At what pressure does the Drude plasma energy of Pd (fcc) come to 7.599 eV, within a tolerance of 0.010 eV? Calculations with LDA (VWN) in FLEUR are used to find out. All structures were first relaxed with PBEsol, and the properties were then calculated on those geometries. For this question the available runs cover 0, 2.5, 5 and 7.5 GPa only.

The opening run is made at 0 GPa and comes out at 7.499 eV.

The opening run sat at the end of the available range and fell short of the target. Only one direction is left to try, so 2.5 GPa follows, with a result of 7.593 eV. This meets the target of 7.599 eV within the tolerance, and the search is complete.